## Finding the share of C replaced by N that gives TaC (WC type) a chosen lattice parameter c

This section describes a search for the share of C replaced by N that brings the lattice parameter c of TaC (WC type) to 5.131 Å, within a tolerance of 0.009 Å. All runs used PBEsol in VASP. Runs could be performed only at 0, 25, 50, 75 and 100 %.

We started at 25 %, which gives 5.197 Å. Because the value is too high and one run gives no direction, we made a second run at 50 %. This yields 5.156 Å. Fitting a straight line to the last two points gives an estimate of about 65 %. The next run is at the nearest available setting, 75 %, and gives 5.112 Å. No available setting meets the tolerance. The results for 50 % and 75 %, which are neighbours, bracket the target of 5.131 Å, and of the two, 75 % comes closest with 5.112 Å. Linear interpolation puts the target at about 64 %.